The target is a minimum direct gap of 1.298 eV, with a tolerance of 0.040 eV, and the candidates are 10 crystals that contain gallium. Their minimum direct gap is calculated one by one with MVS in VASP. The geometries were taken from an earlier relaxation with r2SCAN. For all candidates the mean atomic mass is available in advance, as shown below.

| candidate | mean atomic mass (u) |
|---|---|
| GaCuO2 (R-3m) | 41 |
| Ga5AsP4 (Imm2) | 55 |
| AlGaO3 (R3c) | 29 |
| GaAlP2 (Pmn2_1) | 40 |
| GaCu2BS4 (I-42m) | 42 |
| Al2GaIn2N5 (R3m) | 42 |
| Al2GaIn2Sb5 (R3m) | 96 |
| GaAg2BiS4 (I-42m) | 78 |
| AgGaS2 (I-42d) | 60 |
| GaInAg2S4 (I-42m) | 66 |

Among crystals that contain gallium, earlier results show that those with a higher mean atomic mass mostly have a smaller minimum direct gap. This trend guided the choice of candidates.

1. The first candidate is AgGaS2, and its minimum direct gap comes out as 2.147 eV.
2. Since the result lies above the target, the next candidate should have a higher mean atomic mass. This is GaAg2BiS4, with 78 u, and its calculation gives 1.477 eV.
3. With the result too high, Al2GaIn2Sb5 is chosen next for its higher mean atomic mass of 96 u. It gives 1.156 eV.

The search therefore ends here. Following the guiding rule and the values computed so far, a mean atomic mass between 78 u and 96 u would be expected for the crystal sought, although no untried candidate falls between these two values. The nearest result, against a target of 1.298 eV, was 1.156 eV for Al2GaIn2Sb5.